Among 12 films that contain vanadium, a crystal with a density of states near the Fermi level of 0.850 states/eV per atom is sought, within a tolerance of 0.030 states/eV per atom. Each candidate is calculated in turn, with PBE in Quantum ESPRESSO 7.5. For each candidate, the mean nearest-neighbour distance is available from earlier work and is summarised here.

```
candidate	crystal structure	film	mean nearest-neighbour distance (Å)
V2AlC(10-10)	P6_3/mmc	10.1 Å	2.168
VAg3(111)	Cu3Au type	4.8 Å	2.798
YVSi2(010)	Pmc2_1	10.8 Å	2.534
ScVC2(11-20)	R-3m	6.1 Å	1.985
Nb5VN3(010)	Cm	18.2 Å	2.084
ScV2BrN2(11-20)	P-6m2	9.4 Å	2.070
VMnBi2(11-20)	P-3m1	8.4 Å	2.786
Ta3V2N5(11-20)	–	7 Å, V at the surface	2.103
VCo2Si(110)	Heusler	8.0 Å	2.382
VPt2(010)	Immm	9.6 Å	2.655
V2NiB3(001)	–	9 Å, Ni at the surface	1.947
Ta2VC3(001)	Immm	9.3 Å	2.115
```

For films that contain vanadium, previous results indicate that the density of states near the Fermi level is mostly higher when the mean nearest-neighbour distance is larger. This is used to order the candidates.

Starting with ScVC2(11-20), the result was 0.251 states/eV per atom.

As the value is too low, the search moved to a larger mean nearest-neighbour distance, choosing VPt2(010) (2.655 Å). The calculation gave 1.202 states/eV per atom.

Drawing a straight line through the previous two results pointed to a mean nearest-neighbour distance of about 2.407 Å. Among those left, VCo2Si(110) (2.382 Å) was closest. Its result was 0.770 states/eV per atom.

The straight line through the two latest results met the target at a mean nearest-neighbour distance of about 2.433 Å, and YVSi2(010), at 2.534 Å, was the nearest candidate left. It gave 0.868 states/eV per atom.

The result matches the target of 0.850 states/eV per atom, so this is the crystal that was looked for. The search took four runs.